# Target ionisation energy among sheets that contain zirconium

Among 8 sheets that contain zirconium, the workflow seeks one with an ionisation energy within 0.060 eV of 5.611 eV, calculating the ionisation energy with LDA in GPAW for one candidate at a time.

The following mean nearest-neighbour distances come from earlier calculations on the candidates.

| candidate | form | mean nearest-neighbour distance (Å) |
|---|---|---|
| ZrO2 | single layer | 2.0819 |
| ZrSn2S6 | single layer | 2.5336 |
| ZrBr2 | single layer | 2.7018 |
| ZrS2 | parallel, S over Zr | 2.5281 |
| Zr2Se3S | single layer | 2.5835 |
| ZrHfS4 | single layer | 2.5131 |
| ZrSeS | single layer | 2.5621 |
| ZrHfI2N2 | single layer | 2.4199 |

Within sheets that contain zirconium, candidates with a larger mean nearest-neighbour distance have mostly shown a lower ionisation energy in earlier results, which directs the selection.

ZrSn2S6 comes first and gives 6.708 eV. The result lies above the target, so the search moves to a larger mean nearest-neighbour distance. ZrBr2, at 2.7018 Å, gives 4.467 eV. The linear estimate from the last two results is a mean nearest-neighbour distance of about 2.6159 Å. The closest candidate left is Zr2Se3S, at 2.5835 Å, which gives 5.786 eV. The search ended without a match. Based on the results so far and the search rule, the wanted crystal should have a mean nearest-neighbour distance between 2.5835 Å and 2.7018 Å, but no untried candidate falls in that range. The closest result was that of Zr2Se3S, at 5.786 eV.